The target is a density of 6.180 g/cm³ for BaAl2SnO6 (R32), within 0.010 g/cm³, and the setting to find is the pressure. The runs used PBEsol in VASP 6.6.1. Runs are possible only at 0, 2.5, 5 and 7.5 GPa.

At 0 GPa, the first run gives 6.091 g/cm³. The value so far is too low. Since pressure raises the density, the next run was 5 GPa, which gave 6.276 g/cm³. The last two runs give a linear estimate of about 2.4 GPa. The next run is at 2.5 GPa, the nearest setting, and gives 6.185 g/cm³. This meets the target of 6.180 g/cm³ within the tolerance, and the search stops after three runs.